**Screening crystals that contain aluminium for a target volume per atom**

Candidates come from a set of 10 crystals that contain aluminium, and MACE-MPA-0 calculations in MACE give the volume per atom of each in turn until one reaches 16.544 Å³, within 0.500 Å³.

The following table gives the mean atomic mass of the candidates, known before the search.

| candidate | mean atomic mass (u) |
|---|---|
| AlGaIn2O4 (P-6m2) | 48.8 |
| AlRu (P2_13) | 64.0 |
| YAl4Ga3N8 (Cm) | 32.4 |
| AlFe2Mo (Heusler) | 58.7 |
| Al3BSb4 (P-43m) | 72.3 |
| Al5GaP3N3 (P3m1) | 28.3 |
| ScAlB2N4 (Pm) | 18.7 |
| Al3BiAsP (Imm2) | 66.0 |
| Al3In3As2N4 (P3m1) | 52.6 |
| BaZrAl4Ge4 (P2/m) | 62.7 |

Among crystals that contain aluminium, a higher mean atomic mass mostly goes with a larger volume per atom, according to earlier results. The search uses this to choose among the candidates. First, we calculate BaZrAl4Ge4 and obtain 21.995 Å³. Since the value is too high, the next choice is AlGaIn2O4, with a lower mean atomic mass of 48.8 u. The calculation returns 12.967 Å³. The last two results suggest, by a linear estimate, a mean atomic mass of about 54.3 u, so the next candidate is Al3In3As2N4 (52.6 u). Its result is 17.204 Å³. No untried candidate has mean atomic mass between 48.8 u and 52.6 u, which is where the results and the search rule place the wanted crystal. The search therefore ends here. The closest value comes from Al3In3As2N4, with 17.204 Å³.